We look among 11 crystals of four elements for one whose volume per atom is 31.51 Å³, to within 0.80 Å³. Each candidate is calculated separately with PBE+D3 in CP2K 2026.2. The mean atomic mass of every candidate is already known:

```
candidate,structure,mean atomic mass (u)
Al3Ga3Sb4As2,Pm,77.2
Al2InAsP2,Cm,50.9
Lu2AlGaO6,C2/m,54.3
Ga4SbAs2P,Cm,72.7
Li2AlGaO4,C2/m,21.8
Cs2BaPbI6,P4/mmm,137.2
Ca4B3SbO10,Cm,26.4
ZnSiAsP,P3m1,49.8
Al4Sb2AsP,Pm,57.2
Ga2In2SbP3,Cmm2,73.0
CuAgSnSe3,Cm,87.8
```

In earlier results for crystals of four elements, mean atomic mass and volume per atom mostly rise together: a higher mean atomic mass, a larger volume per atom. That tells us where to look.

We start with Al2InAsP2, which gives 23.13 Å³. The result is below the target, so we move to a higher mean atomic mass. Ga4SbAs2P has 72.7 u and gives 24.09 Å³. Since that is too low, we pick a crystal with a higher mean atomic mass, namely CuAgSnSe3 at 87.8 u. It gives 25.45 Å³. Too low. So next a crystal with a higher mean atomic mass: Cs2BaPbI6, whose mean atomic mass is 137.2 u. It gives 55.35 Å³. After four runs, the search ends without a match. The rule behind the search, together with the results, puts the mean atomic mass of the wanted crystal between 87.8 u and 137.2 u, and no candidate we have not yet tried lies in that interval. The nearest result was for CuAgSnSe3, with 25.45 Å³.